Task: find the share of O replaced by S that gave NaO (P-62m) a lattice parameter a of 7.40 Å, to within 0.07 Å. The calculations were done with r2SCAN in the unnamed plane-wave code. Runs could be carried out only at 0, 16.7, 66.7, 83.3 and 100 %, so the search was restricted to these settings.

A first run was made at 16.7 %. It gave 6.46 Å. Too low, but one run alone did not reveal which way to move. A run at 0 % followed and gave 6.16 Å. According to a straight line through the two latest points, the target lay near 69 %. A run at 66.7 %, as close to this as possible, gave 7.25 Å. Drawing a straight line through the last two results, we estimated the target at about 76 %. We ran at 83.3 %, the nearest available setting, and obtained 7.42 Å. The value was within the tolerance of the target, which ended the search.